# Finding the thickness of a film with (111) faces at which Cu2O (Pn-3m) reaches a chosen band gap

Problem: at which thickness of a film with (111) faces does the band gap of Cu2O (Pn-3m) reach 0.75 eV, within 0.02 eV? We answer this with PBE calculations in VASP. Calculations are available only at the following settings: 5, 7.5, 10 and 12.4 Å.

A first calculation at 7.5 Å returns 0.55 eV. This is too low. With one point we cannot tell which way to go, so a second run is made at 12.4 Å. It gives 0.45 eV. Wrong direction, then. A run at 5 Å, on the opposite side, gives 0.76 eV. We have reached the target of 0.75 eV within the tolerance, so we stop.